# Matching a target change in volume per atom in K2GeSnCl6 (P4/mmm) by varying the pressure

The question here is at which pressure the change in volume per atom of K2GeSnCl6 (P4/mmm) reaches -10.984 %, within 0.600 %. We answer it with PET-OMAD-S calculations in UPET 0.3.1. Only the settings 2, 4, 6 and 8 GPa were available for the runs.

A first calculation at 2 GPa gives a value of -6.575 %. The starting setting was at one end of the range, and the value it produced is too high. This leaves only settings on one side to try. We therefore continue with 4 GPa, which yields -11.223 %.

This is within the tolerance of the target, so the search ends here. If the runs are interpolated, -10.984 % itself corresponds to roughly 3.90 GPa.